## Choosing among crystals that contain titanium by formation energy

We have 10 crystals that contain titanium. We look for one with a formation energy of −0.68 eV/atom, within 0.10 eV/atom. Each candidate is calculated separately with LDA, using SIESTA.

From earlier calculations, each candidate has a known mean nearest-neighbour distance. The table gives them.

\begin{tabular}{lrr}
\hline
candidate & structure & mean nearest-neighbour distance (Å) \\
\hline
TiTaNbN3 & C2/c & 2.1154 \\
HfTi2NiSi4 & Pm & 2.4096 \\
Hf3Ti3Al2Ni & Amm2 & 2.6281 \\
TiAl5 & P-3m1 & 2.7808 \\
HfTi2Pb3O9 & Cmmm & 2.0871 \\
TiC & WC type & 2.1811 \\
Ti3AlN4 & Pm-3m & 2.0792 \\
TiAlO3 & R3c & 1.8838 \\
Ti2C & R-3m & 2.0862 \\
Hf2TiWC4 & C2/m & 2.1863 \\
\hline
\end{tabular}

What do earlier results tell us? For crystals that contain titanium, the formation energy is mostly higher when the mean nearest-neighbour distance is larger. We pick candidates with this in mind.

The search begins with Ti3AlN4, which gives −2.17 eV/atom.

This is too low. So we pick a crystal with a larger mean nearest-neighbour distance: HfTi2NiSi4, with 2.4096 Å. It gives −0.61 eV/atom.

The search ends here, since this crystal is the one we looked for.